The question here is which of 13 films that contain tin reaches an ionisation energy of 4.302 eV, within 0.050 eV. Candidates are calculated one after the other with PBE, using CP2K 2026.2.

Earlier calculations give the band gap for every candidate, as shown in the following table.

| candidate | crystal structure | film | band gap (eV) |
|---|---|---|---|
| Ge5Sn(100) | C2/m | 12.5 Å, H-capped | 0.15 |
| Si3Sn(11-20) | P3m1 | 12.2 Å, H-capped | 0.91 |
| SnPb4S5(100) | I4/mmm | 4.2 Å | 1.62 |
| SnS(010) | Pnma | 6.0 Å | 0.99 |
| SnPbSe2(11-20) | R-3m | 4.3 Å | 1.30 |
| SnPb4Se5(11-20) | R-3m | 4.4 Å | 1.36 |
| Mg3Zn2Sn3O8(100) | – | 8 Å, Sn at the surface | 1.29 |
| SnSiO4(110) | I4_1/amd | 9.3 Å | 1.73 |
| Sr2TiSnO6(100) | I4/m | 5.7 Å | 2.91 |
| Sn3Te2(010) | P2_1/m | 4.0 Å | 0.28 |
| Ge3Sn(11-20) | R3m | 4.2 Å, H-capped | 1.57 |
| SnPb4Te4Se(11-20) | R3m | 6.9 Å | 0.51 |
| Si3SnC4(11-20) | R3m | 6.4 Å | 0.45 |

For films that contain tin, the band gap and the ionisation energy have mostly risen together in earlier results. Those with a larger band gap tend to have a higher ionisation energy, and this guides the choice.

The search begins with SnPb4S5(100), which gives 4.797 eV.

To bring the result down, the search picks a crystal with a smaller band gap: Mg3Zn2Sn3O8(100) (1.29 eV). It gives 4.266 eV.

It matches the target of 4.302 eV, so the search ends here.